## Screening crystals of space group P4/mmm that contain iodine for a chosen elastic constant C12

The question was which of 11 crystals of space group P4/mmm that contain iodine came to an elastic constant C12 of 17.8 GPa, within 1.0 GPa. Candidates were calculated one after the other with MACE-MPA-0 in MACE.

Earlier calculations had given the mean nearest-neighbour distance for every candidate. These values are listed below.

\begin{tabular}{lr}
\hline
candidate & mean nearest-neighbour distance (Å) \\
\hline
SrLi4Se2I2 & 2.73 \\
CaLi4Se2I2 & 2.68 \\
BaLi4Se2I2 & 2.78 \\
Cs2LiInI6 & 3.16 \\
NaYBiI & 3.17 \\
Cs2AuSbI6 & 3.24 \\
Ag6IClO2 & 2.46 \\
Cs2AuPI6 & 3.09 \\
CsSrI2Cl & 3.30 \\
CsPbI2Cl & 3.29 \\
Rb6IClO2 & 3.00 \\
\hline
\end{tabular}

The next candidate was chosen using earlier results for crystals of space group P4/mmm that contain iodine, in which a larger mean nearest-neighbour distance mostly came with a lower elastic constant C12.

A first calculation on CsPbI2Cl gave an elastic constant C12 of 4.3 GPa. Too low, so a crystal with a smaller mean nearest-neighbour distance was taken next: Cs2AuPI6 (mean nearest-neighbour distance 3.09 Å). It gave 16.0 GPa. A straight line through the last two results put the target at a mean nearest-neighbour distance of about 3.06 Å. Of those left, Rb6IClO2 came nearest (3.00 Å) and gave 10.6 GPa. The run on Rb6IClO2 did not follow the rule of thumb and took the result away from the target. Other factors besides the mean nearest-neighbour distance were at work. The search went on. To bring the value up toward the target, a smaller mean nearest-neighbour distance was tried: BaLi4Se2I2, at 2.78 Å, which gave 18.4 GPa. Its result lay within the tolerance, so this was the crystal looked for. The search ended after four runs.